Screening crystals that contain manganese for a target mean nearest-neighbour distance

Here the question is which of 10 crystals that contain manganese reaches a mean nearest-neighbour distance of 1.98 Å, give or take 0.02 Å. The mean nearest-neighbour distance is computed for one candidate at a time, with PBEsol in the unnamed plane-wave code. The following table lists the candidates together with their known mean atomic mass.

```
candidate,structure,mean atomic mass (u)
MnRhSb6,C2/m,111.05
MnNi2Pd,Pmmm,69.69
MnCd3Se4,Pmm2,88.51
RbMnF3,cubic perovskite,39.48
La2TiMnO6,Fm-3m,47.66
VMnB2,Amm2,31.88
Mn2Fe2Co,C2/m,56.10
TaMnB2,Amm2,64.38
MnPtTeSe,Pma2,114.15
MnRhB2P2,Pm,40.24
```

We can use a trend from earlier results for crystals that contain manganese: those with a higher mean atomic mass mostly show a larger mean nearest-neighbour distance.

The first candidate is MnRhB2P2, and its mean nearest-neighbour distance comes out as 2.07 Å.

The value is too high. VMnB2, whose mean atomic mass is lower at 31.88 u, comes next and gives 1.98 Å.

That is within the tolerance, so the search ends with this crystal.